Calculations at the PET-MAD-S 1.6 level in UPET 0.3.1 were used to locate the pressure at which ZrPdF6 (R-3) attains a change in volume per atom of -13.3 %, to within 0.4 %. Runs can be carried out only at 1.5, 3, 4.5 and 6 GPa, with no intermediate settings.

Starting at 3 GPa, we obtain -8.8 %.

With the value above the target and only one point available, we added a run at 1.5 GPa, which yields -5.5 %.

A straight line through the last two runs reaches the target at about 5.0 GPa. The nearest available setting is 4.5 GPa, which gives -11.4 %.

According to a linear estimate from the last two runs, the target is reached at about 5.5 GPa. At 6 GPa, the closest available setting, we find -13.4 %.

Since this is within the tolerance, the search is complete after four runs.